At which biaxial strain in the (001) plane does K4ZnP2 (C222_1) have a density of 2.08 g/cm³? A deviation of up to 0.01 g/cm³ is accepted. The search uses PBEsol calculations run in GPAW 26.7.0. The set of accessible settings is limited to 0, +1.5, +3 and +4.5 %.

Run 1: 0 %. Result: 2.22 g/cm³. The current value is too high. It is known that stretching a crystal usually lowers its density. The next setting is chosen on that basis. The run uses +1.5 %. It gives 2.16 g/cm³.

A linear estimate from the last two runs gives about +3.5 %. The closest setting available is +3 %. The run there gives 2.13 g/cm³. A straight line through the last two runs reaches the target at about +5.5 %. The nearest available setting is +4.5 %. It gives 2.08 g/cm³. This value is within the tolerance around the target of 2.08 g/cm³. The search is complete after four runs.